At which biaxial strain in the (001) plane does the volume per atom of Si5Sn2Pb (Cmm2) come to 25.077 Å³, within 0.050 Å³? We find out with PBEsol in VASP 6.6.1. We can run the calculation only at -2, -1, 0, +1 and +2 %.

Run one uses 0 % and yields 25.363 Å³. Physics points the way here: stretching a crystal usually gives it more volume. With the value too high, we pick -1 %. The result is 25.089 Å³. This meets the target of 25.077 Å³. The search ends.